Which of 9 crystals that contain scandium has a Young's modulus of 293.1 GPa, within 9.0 GPa? The Young's modulus is calculated with PET-OMat-S in UPET, one candidate at a time. The following table lists the volume per atom of each candidate, taken from earlier calculations.

| candidate | structure | volume per atom (Å³) |
|---|---|---|
| Sc2AlN3 | P-3m1 | 10.50 |
| NaScNi4Si2 | P-6m2 | 15.32 |
| YScAl4N6 | Cm | 12.20 |
| Sc4GaN5 | R-3m | 11.19 |
| ScAlInN3 | C2/c | 11.07 |
| ScTaB2 | Pmn2_1 | 12.10 |
| ScNbGa2 | P4/mmm | 17.55 |
| Sc3GaIn2N6 | Pm | 11.80 |
| Sc2AlN3 | I4/mmm | 10.67 |

Since earlier results for crystals that contain scandium show that those with a larger volume per atom mostly have a lower Young's modulus, the volume per atom of each candidate offered a guide to where its Young's modulus would lie.

The first result is that of Sc4GaN5: 273.6 GPa. The result lies below the target. The next candidate therefore has a smaller volume per atom: Sc2AlN3 (I4/mmm), at 10.67 Å³, which gives 365.3 GPa. The last two results, joined by a straight line, point to a volume per atom of about 11.08 Å³. Running ScAlInN3 (11.07 Å³), the nearest remaining, gives 298.0 GPa. This is the crystal sought, since its result meets the target of 293.1 GPa.